At which biaxial strain in the (0001) plane does the volume per atom of Ti3SiC2 (P6_3/mmc) reach 12.012 Å³, within 0.040 Å³? CHGNet 0.3.0 calculations in the chgnet package answer this. Calculations are available only at the following settings: -3, -1.5, 0, +1.5 and +3 %.

The run at +1.5 % comes first and gives 12.239 Å³. The value so far is too high. Since stretching a crystal usually gives it more volume, the next run uses -1.5 %, which gives 11.861 Å³.

By a linear estimate, the target lies at about -0.3 %. The next run uses the nearest available setting, 0 %, and gives 12.035 Å³. The result meets the target of 12.012 Å³ within the tolerance, so no further run is needed. The search took three runs.

The runs appear in the table below in the order in which they were carried out.

| strain (%) | volume per atom (Å³) |
|---|---|
| 1.5 | 12.239 |
| -1.5 | 11.861 |
| 0 | 12.035 |